This entry records a search for the strain along [001] under uniaxial stress at which Ta7WSi2C6 (Cm) attains a mean nearest-neighbour distance of 2.129 Å to within 0.001 Å, using MACE-MPA-0 in MACE. For this question the available runs cover -1.6, -0.8, 0, +0.8 and +1.6 % only.

The opening run is made at +0.8 % and comes out at 2.137 Å. The value so far is too high, and since stretching a crystal usually moves its atoms apart, the next setting to try is -0.8 %, which gives 2.129 Å. This result lies within the tolerance, and the search ends.